The question here is what share of C replaced by P brings the maximum gap near the Fermi level of TiSiC2 (R3m) to 1.22 eV, within 0.01 eV. Runs with PW91 in ABINIT are used to find it. The crystal structures had been relaxed with r2SCAN before these calculations were made. The settings covered by the runs are 0, 3.85, 7.14 and 12.5 %. No other settings can be checked with this data.

The search starts at 0 %, where the result is 1.29 eV. The search started at one end of the available settings. That first value is too high, so the remaining candidates all lie on one side, and 7.14 % comes next. Its result is 1.17 eV. Drawing a straight line through the last two results puts the target near 4.2 %. The closest setting that can be used is 3.85 %, and it gives 1.22 eV. That lies close enough to the target of 1.22 eV, so no further runs are needed.

All runs from this section appear in the table that follows, listed in the order they were made.

```
share replaced (%)  max. gap near the Fermi level (eV)
0                                                 1.29
7.14                                              1.17
3.85                                              1.22
```